Maximum zone-centre phonon frequency without LO shift screening of crystals of space group Pmm2

We search 11 crystals of space group Pmm2 for a maximum zone-centre phonon frequency without LO shift of 244 cm⁻¹ within 20 cm⁻¹, running PET-OMat-S in UPET 0.3.1 on one candidate after another. We already know the mean nearest-neighbour distance of each candidate from earlier calculations, listed here.

```
candidate    mean nearest-neighbour distance (Å)
SnPb3TeSe2S                               3.0355
NiPdPtRu3                                 2.5702
AlBSbAs                                   2.3107
Co2NiRh                                   2.5173
BaTiH2Se2                                 2.2645
In4As3P                                   2.6340
Fe2Ni2PdPt3                               2.6271
ZrHf2NbO8                                 2.0733
Fe2CoNi3Pd2                               2.5278
La4Mn3FeSi4                               2.6128
Ti2NbMoSi8                                2.5126
```

Earlier results for crystals of space group Pmm2 show that a larger mean nearest-neighbour distance mostly goes with a lower maximum zone-centre phonon frequency without LO shift. This guides the choice of the next candidate.

The first candidate is NiPdPtRu3, with a maximum zone-centre phonon frequency without LO shift of 211 cm⁻¹.

The result falls short of the target. We move to a smaller mean nearest-neighbour distance and take Fe2CoNi3Pd2 (2.5278 Å), which yields 257 cm⁻¹.

That value meets the target, which identifies this crystal and ends the search.